The question here is at which thickness of a film with (110) faces the band gap of CdSe (zinc blende) reaches 1.24 eV, within 0.02 eV. I answered it with PBE calculations in PySCF. A relaxation with PBEsol was done first. The calculations here use the resulting structures. The set of possible settings is 6.4, 8.6, 10.7 and 12.9 Å, and no others can be run.

I started at 8.6 Å. This gives 1.50 eV. The result is above the target. With only one run, the direction is not yet known. A second run at 12.9 Å gives 1.25 eV. This value is close enough to 1.24 eV. No further runs are needed.